The task is to find a crystal among 8 crystals that contain titanium whose maximum zone-centre phonon frequency without LO shift is 860.08 cm⁻¹. A deviation of 7.00 cm⁻¹ is allowed. We calculate one candidate after another with rigid-ion Morse in LAMMPS 22 Jul 2025. The mean atomic mass is already known for each candidate. The table lists it.

| candidate | mean atomic mass (u) |
|---|---|
| Ti2ZnNiO6 (R3) | 32 |
| SrCaTiSnO6 (P4mm) | 39 |
| TiO2 (P3_121) | 27 |
| TiMnO3 (Imma) | 30 |
| TiGeO4 (F-43m) | 31 |
| MgTiGeO5 (Amm2) | 28 |
| TiSiO4 (I4_1md) | 23 |
| TiO2 (P3_221) | 27 |

Earlier results for crystals that contain titanium show a trend. Those with a higher mean atomic mass mostly have a lower maximum zone-centre phonon frequency without LO shift. We use this to choose the next candidate.

The first calculation is for MgTiGeO5. It gives 893.06 cm⁻¹.

This is too high. So we pick a crystal with a higher mean atomic mass: TiMnO3, with 30 u. It gives 859.55 cm⁻¹.

The result is close enough to the target. This crystal is the answer.